## Selection of a crystal with a required band gap from crystals that contain aluminium

The question addressed here is which of 10 crystals that contain aluminium reaches a band gap of 4.38 eV, with a tolerance of 0.05 eV. It is answered by calculating the band gap with PBEsol+D3(BJ) in PySCF 2.15.1, candidate by candidate. The calculations start from structures that had already been relaxed at the LDA level.

The following table lists the candidates together with their mean atomic mass, which is already known.

```json
[
  {"candidate": "Al3InN4", "structure": "Pm-3m", "mean atomic mass (u)": 31},
  {"candidate": "InAlSb2", "structure": "R3m", "mean atomic mass (u)": 96},
  {"candidate": "AlSb", "structure": "wurtzite", "mean atomic mass (u)": 74},
  {"candidate": "AlP", "structure": "wurtzite", "mean atomic mass (u)": 29},
  {"candidate": "AlInSbP", "structure": "Cm", "mean atomic mass (u)": 74},
  {"candidate": "Al3In3SbP5", "structure": "Cm", "mean atomic mass (u)": 59},
  {"candidate": "Al3In3Sb5P", "structure": "Cm", "mean atomic mass (u)": 89},
  {"candidate": "AlInP2", "structure": "R3m", "mean atomic mass (u)": 51},
  {"candidate": "AlN", "structure": "wurtzite", "mean atomic mass (u)": 20},
  {"candidate": "Al3AsP2", "structure": "Imm2", "mean atomic mass (u)": 36}
]
```

In earlier results for crystals that contain aluminium, those with a higher mean atomic mass have, for the most part, a smaller band gap. The selection of candidates takes this into account. The initial calculation, for AlInSbP, returns 0.86 eV. Too low. The search turns to AlN, whose mean atomic mass of 20 u is lower, and finds 4.37 eV. This is close enough to the target of 4.38 eV, and the search concludes with this crystal after two runs.